Matching a desired minimum direct gap within crystals that contain zinc

Among 15 crystals that contain zinc, we look for one with a minimum direct gap of 5.6 eV within 0.2 eV. The minimum direct gap is calculated for one candidate at a time with G0W0@PBEsol in VASP. All crystal structures had previously been relaxed using PBEsol. The table gives the known mean atomic mass for every candidate.

```
candidate   structure  mean atomic mass (u)
MgZnO2           Pmmn                  30.4
Zn2TeS           P3m1                  72.6
MgZnO2          P-4m2                  30.4
ZnO         rock salt                  40.7
MgZnO2           R-3m                  30.4
CdZnS2          P-4m2                  60.5
MgZn2CdO4        P3m1                  41.4
Zn4SeS3          P3m1                  54.6
Zn2TeSe          P3m1                  84.3
Zn2CdTe2Se       P3m1                  96.2
MgZnO2           P3m1                  30.4
V2ZnO6           C2/m                  29.3
CaZnO2       I4_1/amd                  34.4
Mg3ZnO4         Pm-3m                  25.3
Li2ZnGeO4        C2/m                  27.0
```

Earlier results are available for crystals that contain zinc. They show that the minimum direct gap mostly falls as the mean atomic mass rises, so a higher mean atomic mass points to a smaller minimum direct gap. This guides the selection. Starting with MgZnO2 (P-4m2), the result is 3.8 eV. The value lies below the target. The next choice is Li2ZnGeO4, with a lower mean atomic mass of 27.0 u. It gives 5.2 eV. This result is too low, so the next candidate should have a lower mean atomic mass. It is Mg3ZnO4, with a mean atomic mass of 25.3 u, and gives 5.5 eV. The result agrees with the target of 5.6 eV within the tolerance. This crystal is the one looked for.